This search determines the biaxial strain in the (0001) plane that brings the volume per atom of Ti8C5 (R-3m) to 11.655 Å³, within 0.010 Å³. Calculations use GFN1-xTB and are performed in tblite 0.8.0. Runs are available only at the following settings: -2.25, -1.5, -0.75 and 0 %.

First run: setting 0 %, result 11.848 Å³. The current result is too high. It is known that stretching a crystal usually gives it more volume. Accordingly, −1.5 % is chosen next. Result: 11.654 Å³. The tolerance is met. No further runs are made.